The task: find, among 14 crystals of four elements, one with an effective electron mass of 0.76 mₑ, to within 0.03 mₑ. Each candidate is calculated separately with vdW-DF-cx in SIESTA 5.4.2.

The table lists the band gap for each candidate. These values come from earlier calculations.

<table>
<tr><th>candidate</th><th>structure</th><th>band gap (eV)</th></tr>
<tr><td>Li2ZnSnS4</td><td>I-4</td><td>2.06</td></tr>
<tr><td>Mg2Cd3Hg3Se8</td><td>P222</td><td>0.51</td></tr>
<tr><td>AlCuAsCl</td><td>R3m</td><td>1.36</td></tr>
<tr><td>TaPb2BiO6</td><td>R-3</td><td>1.90</td></tr>
<tr><td>AlGa2SbAs2</td><td>Cm</td><td>0.42</td></tr>
<tr><td>SrLaGaO4</td><td>I4mm</td><td>3.35</td></tr>
<tr><td>Cd6TeSe2S3</td><td>P31m</td><td>0.59</td></tr>
<tr><td>LiTaCu2Te4</td><td>P-42m</td><td>0.92</td></tr>
<tr><td>Ga6In2Te3Se5</td><td>P3m1</td><td>0.30</td></tr>
<tr><td>ScAl2InO6</td><td>R3</td><td>3.35</td></tr>
<tr><td>Na10In2Se3S5</td><td>P1</td><td>1.79</td></tr>
<tr><td>MgZn2Sn3O6</td><td>P3m1</td><td>0.36</td></tr>
<tr><td>ZrTi3N4Cl4</td><td>Cmm2</td><td>0.80</td></tr>
<tr><td>Mg2Zn3Te4Se</td><td>R3m</td><td>0.82</td></tr>
</table>

Earlier results for crystals of four elements show that a larger band gap mostly goes with a larger effective electron mass. This guides the choice.

1. We calculate Ga6In2Te3Se5 first. It gives 0.07 mₑ.
2. Too low. We move to a larger band gap and pick SrLaGaO4, whose band gap is 3.35 eV. This gives 0.74 mₑ.

The result is within the tolerance of the target. We have found the crystal.